**Matching a target density within a set of crystals that contain tin**

Out of 10 crystals that contain tin, which one has a density of 4.40 g/cm³, to within 0.20 g/cm³? I calculated the candidates one by one with PET-OMAD-S in UPET.

The mean atomic mass is already known for every candidate, as listed below.

\begin{tabular}{lr}
\hline
candidate & mean atomic mass (u) \\
\hline
Si6Ge5Sn (Cm) & 54.20 \\
Si7SnC8 (Pm) & 25.71 \\
La2SnS2N2 (P-6m2) & 69.81 \\
Ca2CdSnS4 (P4/mmm) & 54.94 \\
Al3Sn (P6\_3/mmc) & 49.91 \\
Hf3TiNi4Sn4 (P-43m) & 107.75 \\
Lu2Au2GeSn (P3m1) & 155.87 \\
Sn3Te2Se (P-3m1) & 115.05 \\
SiSn3 (P3m1) & 96.05 \\
Li2MoSnO6 (R3) & 32.45 \\
\hline
\end{tabular}

In crystals that contain tin, the mean atomic mass and density have tended to move together in earlier results: a higher mean atomic mass mostly means a higher density. That guides the search.

The first candidate is SiSn3, with a density of 5.21 g/cm³.

Too high, so the next choice is La2SnS2N2, whose mean atomic mass is lower at 69.81 u. The result is 5.76 g/cm³.

For La2SnS2N2 the result moved away from the target, which shows that the mean atomic mass alone is not a reliable guide. Since the result is too high, I moved to a crystal with a lower mean atomic mass, namely Al3Sn (49.91 u), which gives 4.37 g/cm³.

That is within tolerance, so this crystal is the answer to the search.